This memo records a search among 15 crystals of space group P4/mmm for a Debye temperature of 416.6 K within 10.0 K, calculating one candidate at a time with r2SCAN in the unnamed code. Candidate volumes per atom from earlier calculations are tabulated below.

```
candidate    volume per atom (Å³)
Al4Ni3Ru                     12.1
CdCo2Si                      12.3
Ti2CoW                       14.6
Al6CuW                       14.8
Al5RhW2                      14.8
HfTiN2                       10.7
TiAlW2                       15.7
AgRu3                        14.5
TaRhRu2                      14.5
ScAl2InN4                    10.4
HfTa3C4                      11.4
Al6Cu3PtRu2                  13.3
RbKBr2                       33.3
TaW2Mo                       16.3
Cu2RuMo                      13.1
```

For crystals of space group P4/mmm, earlier results show that those with a larger volume per atom mostly have a lower Debye temperature. The next candidate is chosen on this basis.

Starting with Al6CuW, the calculated Debye temperature is 318.5 K. Since the value falls short of the target, HfTa3C4 is chosen next for its smaller volume per atom of 11.4 Å³. Result: 583.5 K. Joining the last two results by a straight line gives a volume per atom of roughly 13.5 Å³ for the target. The closest candidate left is Al6Cu3PtRu2, with 13.3 Å³. It gives 439.5 K. To bring the value down, a crystal with a larger volume per atom is taken: AgRu3, at 14.5 Å³. Its result is 410.2 K. This crystal meets the target of 416.6 K within tolerance. The search ends after four runs.